Goal: find the biaxial strain in the (0001) plane at which GaIn3Sb2P2 (R3m) has a mean nearest-neighbour distance of 2.597 Å, within 0.001 Å. We use r2SCAN calculations in the unnamed code. Values are available at 0, +1.2, +2.4 and +3.6 %. Other settings have no entries.

The search begins at 0 %, with a result of 2.578 Å. So far the result is too low. We know that stretching a crystal usually moves its atoms apart. This points to +1.2 %, which gives 2.588 Å. Drawing a straight line through the last two results puts the target near +2.3 %. The closest setting we can use is +2.4 %. The result is 2.597 Å. This is close enough to 2.597 Å. The search is complete.